# Biaxial strain in the (001) plane as a control on the electronic permittivity of ZrTiPb2O6 (Pmm2)

We want the electronic permittivity of ZrTiPb2O6 (Pmm2) at 6.49, within 0.01. Calculations with PBEsol in VASP tell us which biaxial strain in the (001) plane achieves this. Here the calculation accepts only a few settings, namely -1.5, -0.75, 0, +0.75 and +1.5 %.

We begin at 0 %, which gives 6.54. The value lies above the target. A single run gives no direction, so we add a second run at -1.5 %, which gives 6.45. If we draw a straight line through the last two results, it hits the target near -0.83 %. At -0.75 %, the nearest setting, we obtain 6.50. We are now within the tolerance, so no further run is needed. The search takes three runs in total.

For reference, the table sets out all the runs so far, from first to last.

```
strain (%)  electronic relative permittivity
0                                       6.54
-1.5                                    6.45
-0.75                                   6.50
```